**Crystals that contain palladium: picking one by its elastic constant C11**

Which of these 11 crystals that contain palladium has an elastic constant C11 of 297 GPa, within 9 GPa? We find out by running PET-OMat-S in UPET on one candidate at a time.

Earlier calculations tell us the formation energy of all the candidates. Let us write them down.

| candidate | structure | formation energy (eV/atom) |
|---|---|---|
| Y2ZnPdSn4 | P4/mmm | −0.55 |
| CuAuPd2Sn2 | P-3m1 | −0.26 |
| Mg7Pd3 | Im-3m | −0.42 |
| Li2PdH4 | I4/mmm | −0.34 |
| CoNi2Pd2 | R3m | 0.07 |
| CoNi2Pd2 | I4mm | 0.03 |
| PdMoSi | half-Heusler | 0.30 |
| Fe4Co3Pd | Im-3m | 0.04 |
| PdRuGe | half-Heusler | −0.13 |
| Au2PdSn | Heusler | −0.16 |
| MnCo2Ni4Pd | P-4m2 | 0.01 |

Among crystals that contain palladium, a higher formation energy mostly goes with a higher elastic constant C11, judging by earlier results. That guides our choice here. First up is Li2PdH4. It comes out at 92 GPa. Since we're below the target, we try CoNi2Pd2 (R3m), with its higher formation energy of 0.07 eV/atom. It gives 302 GPa. So this is the crystal we are looking for, and we stop after two runs.